## Finding the pressure that gives MgO (rock salt) a chosen minimum direct gap

This section looks for the pressure at which MgO (rock salt) has a minimum direct gap of 5.01 eV. A deviation of 0.02 eV is allowed. The calculations use PBE in FLEUR MaX-R8.1. Before these calculations, all structures were relaxed with r2SCAN. Runs are possible only at the following settings: 0, 1.5, 3, 4.5 and 6 GPa.

The first calculation is at 6 GPa. The result is 5.18 eV. A value above the target at the end of the range leaves only one direction open. The run with 4.5 GPa comes next and gives 5.10 eV. I drew a straight line through the last two results. It meets the target at about 2.8 GPa. The nearest setting is 3 GPa, which gives 5.02 eV. This is within the tolerance. The search is complete.